### Search among crystals of four elements for a crystal with a given mean nearest-neighbour distance

I want to find, among 10 crystals of four elements, one with a mean nearest-neighbour distance of 2.56 Å, within 0.03 Å. I compute the candidates one after another with SevenNet-0 in SevenNet 0.13.0. The candidates and their known mean atomic masses:

```
candidate   structure  mean atomic mass (u)
Ti2FeNiO6          R3                  30.6
La2ZrPbO6         R-3                  67.2
FeSnBi2O6          R3                  68.9
CaTi2SnO6       Fm-3m                  35.1
BaCaSn2O6        Amm2                  51.1
GaAuTeSe          R3m                 118.3
MgPb4Se2S3         Cm                 110.7
SrCaCo8Sn4       I422                  76.7
Na2LiSbO4       P-6m2                  29.8
Sr6GeSnO2      P4/mmm                  74.9
```

Guide for the search: among crystals of four elements, earlier results show that a higher mean atomic mass mostly comes with a larger mean nearest-neighbour distance.

For the first candidate, La2ZrPbO6, the result is 2.23 Å.

With the result below the target, I go to a higher mean atomic mass and calculate GaAuTeSe (118.3 u). It gives 2.54 Å.

This is the crystal sought. The search is complete.